**Finding the share of N replaced by As that gives GaN (zinc blende) the wanted density**

Goal: find the share of N replaced by As that brings the density of GaN (zinc blende) to 5.05 g/cm³ within 0.04 g/cm³, using PBE calculations in the unnamed plane-wave code. For this check, calculations are possible at 0, 25, 50, 75 and 100 % only, and I cannot add intermediate settings.

A first calculation at 25 % yields 5.73 g/cm³. The result lies above the target. To see which way the value moves, I made a second run at 75 %. It comes out at 5.32 g/cm³. The direction was right, but the step was too short. The next run is at 100 %, with 5.06 g/cm³. That is within tolerance, so I stopped there.